# Matching a target band gap within a set of crystals of space group I-42d

Which of 8 crystals of space group I-42d has a band gap of 0.184 eV, within 0.040 eV? To answer this, we run PW91 calculations in SIESTA 5.4.2, one candidate at a time.

Earlier calculations give the mean nearest-neighbour distance of each candidate, as listed below.

```
candidate  mean nearest-neighbour distance (Å)
MgSiAs2                                  2.464
AlCuTe2                                  2.636
MgSiP2                                   2.354
AlAgS2                                   2.364
AlCuS2                                   2.304
GaAgTe2                                  2.725
MgSiN2                                   1.858
AlAgTe2                                  2.708
```

Among crystals of space group I-42d, a larger mean nearest-neighbour distance mostly goes with a smaller band gap, according to earlier results. This guides which candidate I pick next. The search opens with AlCuTe2, which gives 1.096 eV. Because the result is too high, we move to a larger mean nearest-neighbour distance and choose GaAgTe2 (2.725 Å). Its result is 0.162 eV. This matches 0.184 eV within the tolerance, so the search ends here after two runs.